## Finding the biaxial strain in the (100) plane that gives Sc6GaN7 (Immm) a chosen strain normal to the plane

The task here is to find the biaxial strain in the (100) plane at which the strain normal to the plane of Sc6GaN7 (Immm) comes to 0.215 %, within 0.040 %. We answer it by calculation with PET-MAD-S 1.6 in UPET. Calculations are available only at the following settings: -1, -0.5, +0.5 and +1 %.

We begin at +0.5 % and obtain -0.210 %. The value so far is too low. Since a crystal that is stretched in a plane usually gets thinner across it, the next setting lies on the side that corrects this, and it is -1 %. It gives 0.446 %. Drawing a straight line through the last two results, we expect the target at about -0.47 %. The closest setting we can use is -0.5 %. It gives 0.219 %. The result meets the target of 0.215 % within the tolerance, which ends the search after three runs.